**Screening crystals that contain barium for a chosen bulk modulus**

This section searches 15 crystals that contain barium for a bulk modulus of 144 GPa, within 5 GPa. Each candidate is calculated in turn with SevenNet-l3i5 in SevenNet 0.13.0.

The formation energy of each candidate is known from earlier calculations. The table lists these values.

| candidate | structure | formation energy (eV/atom) |
|---|---|---|
| Ba2TaSnO6 | P4/mmm | -2.5422 |
| BaHF | half-Heusler | -2.1979 |
| Ba4CaO5 | I4/m | -2.5370 |
| BaCaW2S6 | P4/mmm | -0.8146 |
| BaSrNb2O6 | P4/mmm | -2.7640 |
| Ba2ZrSnO6 | P4/mmm | -2.7258 |
| Ba3Ru2SnO9 | Cmmm | -1.8478 |
| Ba3Zr2HfO9 | P4/mmm | -3.2812 |
| Ba2YNbO6 | P4/mmm | -2.9320 |
| Ba2SrSn3O9 | Cmmm | -2.1800 |
| Ba3Sr3GaBiO2 | P-4m2 | -1.3891 |
| Ba2PbBiO6 | C2/m | -1.7719 |
| BaMnCoAs2 | I-4m2 | -0.6229 |
| BaCaNb2O6 | P4/mmm | -2.7096 |
| Ba2TiPbO6 | Fm-3m | -2.3897 |

For crystals that contain barium, earlier results link formation energy and bulk modulus. A higher value of one mostly comes with a lower value of the other. The choice of candidates follows this.

The first run is for BaMnCoAs2. It gives 49 GPa. This is below the target. The next crystal is Ba2SrSn3O9, whose formation energy of -2.1800 eV/atom is lower. It gives 140 GPa. The target of 144 GPa is reached within the tolerance. This crystal is the answer, found after two runs.